Which of 14 films with (11-20) faces has an ionisation energy of 5.004 eV, within 0.060 eV? I worked through them one at a time with PBEsol calculations in VASP. Earlier calculations give the band gap of each candidate, listed in the table below.

```
candidate,crystal structure,film,band gap (eV)
Al3P2N(11-20),P3m1,7.2 Å,1.505
Al3As2P(11-20),P3m1,4.0 Å,1.957
Si3Ge2Sn(11-20),P3m1,"8.1 Å, H-capped",1.107
AlGaBi2(11-20),P3m1,11.2 Å,0.413
Si3GeSn2(11-20),P3m1,"8.3 Å, H-capped",1.137
ZnHgS2(11-20),R3m,4.0 Å,1.878
GdY2N3(11-20),P-3m1,3.4 Å,0.604
CdHgSeS(11-20),–,"8 Å, Se at the surface",1.308
MgZnO2(11-20),R3m,4.8 Å,2.033
La2MgTiO6(11-20),R-3,8.4 Å,3.137
Mg3Te2S(11-20),P-3m1,4.0 Å,1.681
LuCuIN(11-20),P3m1,3.7 Å,1.760
TiSiC2(11-20),R3m,7.9 Å,0.671
In4SbAsP2(11-20),–,"9 Å, As at the surface",0.902
```

In earlier results for films with (11-20) faces, the ones with a larger band gap mostly had a higher ionisation energy, which is what I used here.

The first run, on AlGaBi2(11-20), gives 4.384 eV. That is too low. The next candidate has a larger band gap. It is In4SbAsP2(11-20), at 0.902 eV, and it gives 4.987 eV. This crystal is the one I was searching for.